**Solution: choosing the pressure that gives Al10WMo (P312) its wanted lattice parameter a**

For Al10WMo (P312), find the pressure at which the lattice parameter a comes to 4.744 Å within 0.008 Å. Each run is a calculation with r2SCAN in VASP 6.6.1. Only the following settings are available: 0, 4, 8, 12 and 16 GPa.

The first run, at 4 GPa, gives 4.819 Å.

The value so far is too high. Since pressure usually shortens the lattice parameters, the next setting is 12 GPa, which gives 4.740 Å. That result is close enough to the target of 4.744 Å, and the search stops after two runs.